Using LDA in Quantum ESPRESSO 7.5, we calculated the effective hole mass of one candidate at a time, looking among 11 crystals of three elements for a value of 0.98 mₑ within 0.06 mₑ. Before these calculations, the crystal structures had been relaxed with rev-vdW-DF2.

The table below lists the band gap of each candidate, taken from earlier calculations.

```
candidate,band gap (eV)
SnPb2I6 (P3m1),1.8
B2PN (P-6m2),0.4
ScSbO3 (P4mm),0.6
PtBrCl (Cc),0.6
GeSnSe2 (Pmc2_1),0.5
W4Te7Se (P3m1),0.6
WMoSe4 (P-3m1),0.8
GeSnO2 (Pmc2_1),0.7
B2SeC (R3m),0.4
HfCdCl6 (R-3m),3.6
CaPbCl4 (P4/nmm),2.9
```

Earlier data on crystals of three elements showed a larger band gap mostly paired with a larger effective hole mass. The next candidate was chosen with this in mind.

1. The search started with CaPbCl4. Its effective hole mass was 1.79 mₑ.
2. Being too high, the result led to the choice of SnPb2I6, a crystal with a smaller band gap of 1.8 eV, which yielded 0.96 mₑ.

The result was within the tolerance of the target, which identified this crystal as the one sought.